The task was to find which of 11 crystals of space group Cm had a minimum direct gap of 1.97 eV, within 0.07 eV. The minimum direct gap was calculated with HSE06@PBE in GPAW 26.7.0 for one candidate at a time. The crystal structures used here had been relaxed beforehand with PBE+D3(BJ). Before the search began, the mean atomic mass of each candidate was known. It is given below.

| candidate | mean atomic mass (u) |
|---|---|
| Al2SeS | 41 |
| BiPN2Cl4 | 51 |
| Ga3In3Se4S2 | 78 |
| Mo5Te3Se7 | 94 |
| Sb4SeS5 | 73 |
| MgSn3O4 | 56 |
| HfSeS | 97 |
| WMoTe4 | 132 |
| W3MoSe4S4 | 91 |
| BiSb3Te3Se3 | 119 |
| ZrHf2Se4S2 | 92 |

The choice was guided by earlier results for crystals of space group Cm, in which a higher mean atomic mass was mostly found together with a smaller minimum direct gap. The search began with BiSb3Te3Se3. Its minimum direct gap came out as 0.31 eV. Since the result was below the target, I moved to a lower mean atomic mass and took BiPN2Cl4 (51 u). This gave 2.21 eV. The last two results, joined by a straight line, pointed to a mean atomic mass of about 60 u. The next candidate was therefore MgSn3O4, with 56 u, and it gave 2.02 eV. Since this was close enough to 1.97 eV, this crystal was the one looked for and the search ended after three runs.